This section shows how to search a set of 9 crystals of space group Pc for a mean nearest-neighbour distance of 2.01 Å, within 0.02 Å. The mean nearest-neighbour distance of each candidate is calculated in turn with SevenNet-l3i5+D3(BJ) in SevenNet.

We already know the mean atomic mass of all candidates. It is listed below.

```
candidate,mean atomic mass (u)
GeSeS,61.22
ScGaInN3,45.25
Hf2SiSnO8,52.65
ZrHfO4,55.62
GaSeBr7,78.67
Mg2SiGeN4,25.67
Os2P2NCl,81.98
Cs2ZnCdO3,70.23
HfTiSe4,90.37
```

It helps to know a trend seen in earlier results for crystals of space group Pc: a higher mean atomic mass usually comes with a larger mean nearest-neighbour distance. We rely on this trend when picking candidates.

A first calculation is made for Cs2ZnCdO3. The result is 2.29 Å. Since the value is too high, the next candidate should have a lower mean atomic mass. We take ScGaInN3 (45.25 u) and find 2.02 Å. With this result we have found the crystal we were looking for, and no further candidates need to be examined.